Using SevenNet 0.13.0 with SevenNet-l3i5, we search for the biaxial strain in the (010) plane at which the volume per atom of TiNiSi2 (P4/mmm) equals 13.06 Å³, allowing 0.01 Å³. Runs can be performed at -0.75, 0, +0.75 and +1.5 %, but not at any intermediate setting.

Our first run is at 0 % and gives 12.87 Å³. The result so far is too low. Since stretching a crystal usually gives it more volume, we move to +0.75 %, which gives 12.97 Å³. By a linear estimate the target lies near +1.42 %. The nearest setting we can use is +1.5 %, which gives 13.06 Å³. This is within the tolerance, so the search ends here after three runs.